This section determines the strain along [001] under uniaxial stress at which HfAl3 (I4/mmm) has a transverse strain of −0.177 %, to within 0.040 %, using PBEsol calculations in VASP 6.6.1. I could run the calculations only at the following settings: -2, -1, +1 and +2 %.

I began at −1 %, which gave 0.203 %. The last result was too high, and because a crystal that is stretched in one direction usually shrinks across it, the following run used +2 %. It returned −0.346 %.

The last two runs, joined by a straight line, point to about +1.1 %. I therefore calculated at +1 % and obtained −0.183 %. This is within the tolerance, so the search ended there after three runs.

For reference, every run mentioned in this article appears in the table below, in the sequence in which it was made.

| strain (%) | transverse strain (%) |
|---|---|
| −1 | 0.203 |
| 2 | −0.346 |
| 1 | −0.183 |